# On the strain along [001] under uniaxial stress needed for a given uniaxial stress in Mg3Zn4CdO8 (Pm)

The question here is the strain along [001] under uniaxial stress at which Mg3Zn4CdO8 (Pm) attains a uniaxial stress of −2.315 GPa, within 0.300 GPa, and it is answered by calculations with PBEsol in VASP 6.6.1. Runs could be performed at -2, -1, +1 and +2 % and at no other settings.

The first run, at −1 %, gives −1.449 GPa. The value so far was too high. Since more stretching needs more tensile stress, the next run moved to −2 %, which gave −2.861 GPa. In the end, none of the available settings is suitable. The target of −2.315 GPa sits between the results of −2 % and −1 %, neither of which is close enough. The best available is −2 %, at −2.861 GPa, while linear interpolation points to about −1.6 %.